## What pressure gives K2TaNbO6 (P4/mmm) the density we want?

The question here is which pressure brings the density of K2TaNbO6 (P4/mmm) to 6.272 g/cm³, within 0.020 g/cm³. We answer it with LDA calculations in SIESTA. Runs are possible at 0, 5, 10 and 15 GPa, and at no other settings.

We start at 0 GPa and get 6.026 g/cm³.
With the current value too low, we can use a simple physical fact. Pressure raises the density. Following this, the search moves to 5 GPa and obtains 6.158 g/cm³.
On a straight line through the last two points, the target sits at about 9.3 GPa. The closest setting available is 10 GPa, with a result of 6.284 g/cm³.
That is within the tolerance, so the search ends here after three runs.